Finding the biaxial strain in the (110) plane that gives NaCl (rock salt) a chosen band gap

Using PBEsol in Quantum ESPRESSO, I searched for the biaxial strain in the (110) plane at which NaCl (rock salt) has a band gap of 4.760 eV, with a tolerance of 0.010 eV. The geometries come from an earlier relaxation with PBE. For this part of the report, the only settings that could be modelled were -1.2, 0, +1.2 and +2.4 %.

The search began with a run at 0 %, giving 4.849 eV. The value is above the target, but with only one result the direction is unclear, so I tried -1.2 % next, which gives 4.861 eV. Since the last step went the wrong way, a run was made on the other side at +1.2 %, giving 4.759 eV. The result is within the tolerance of the target, so the search finished after three runs.